Locating a wanted ionisation energy among sheets that contain tellurium

I ask which of 9 sheets that contain tellurium has an ionisation energy of 5.275 eV, within 0.020 eV, and calculate the ionisation energy for one candidate at a time with HSEsol in VASP. The structures used here had been relaxed beforehand with rev-vdW-DF2, not with the method of the calculations themselves.

The following table collects the band gaps of the candidates, taken from earlier calculations.

```
candidate                   form  band gap (eV)
MoTe2       parallel, Te over Te           1.54
PbSb2Te4    parallel, Te over Sb           0.74
GeSnSb4Te8              2 layers           0.56
WTe2                    3 layers           1.34
CrGeTe3                 2 layers           0.93
Mo2Te3Se                2 layers           1.33
SnTe                single layer           0.82
SnSb2Te4                2 layers           0.52
GeBi2Te4            single layer           1.35
```

In earlier results for sheets that contain tellurium, crystals with a larger band gap mostly had a higher ionisation energy. I rely on this when picking the next candidate.

1. I start with Mo2Te3Se and obtain 5.006 eV.
2. That is too low, so I turn to a crystal with a larger band gap: MoTe2, whose band gap is 1.54 eV. It gives 5.283 eV.

This is the crystal I was looking for.